**Pressure required for a target density in W2Mo2SeS7 (P3m1)**

The question addressed is at which pressure the density of W2Mo2SeS7 (P3m1) comes to 6.577 g/cm³, within 0.010 g/cm³. It is answered with rev-vdW-DF2 calculations in Quantum ESPRESSO 7.5. The available settings are limited to 0, 0.5, 1, 1.5 and 2 GPa.

At 0 GPa, a value of 6.540 g/cm³ is obtained in the first run.

The value obtained so far is too low. Since pressure raises the density, 1 GPa was run next, and 6.679 g/cm³ was obtained.

By linear estimate, the target should be reached at about 0.27 GPa. The next run is therefore made at 0.5 GPa, which gives 6.611 g/cm³.

6.577 g/cm³ is bracketed by the results for 0 GPa and 0.5 GPa, two neighbouring settings, but neither result is within the tolerance, so no setting is found. The nearest result, 6.611 g/cm³, was obtained for 0.5 GPa. Interpolation along a straight line between the two gives about 0.26 GPa.